At which strain along [110] under uniaxial stress does the density of CsAu (CsCl type) reach 6.522 g/cm³, within 0.007 g/cm³? Calculations with PBE in the unnamed plane-wave code answer this. Runs could be performed at -2, -1, 0, +1 and +2 % and at no other settings.

A first calculation at -2 % gives 6.619 g/cm³. The value so far was too high. Since stretching a crystal usually lowers its density, the next run moved to 0 %, which gave 6.556 g/cm³. By a linear estimate from the last two runs, the target lies at about +1.1 %. At +1 %, the nearest setting available, the value is 6.523 g/cm³. That result is within the tolerance, and no further runs were needed.